Using LDA in CP2K 2026.2, we search for the biaxial strain in the (001) plane that gives InP (zinc blende) a density of 5.088 g/cm³, within a tolerance of 0.010 g/cm³. Only the settings -4.5, -3, -1.5 and 0 % can actually be computed here.

Starting at 0 %, we obtain 4.861 g/cm³. We are too low at the moment. Recall that stretching a crystal usually lowers its density. Following that, we try -1.5 % next, which gives 4.929 g/cm³.

From a linear estimate, the target should lie near -5.0 %. The closest setting available is -4.5 %, giving 5.082 g/cm³. That meets the target, so we stop after three runs.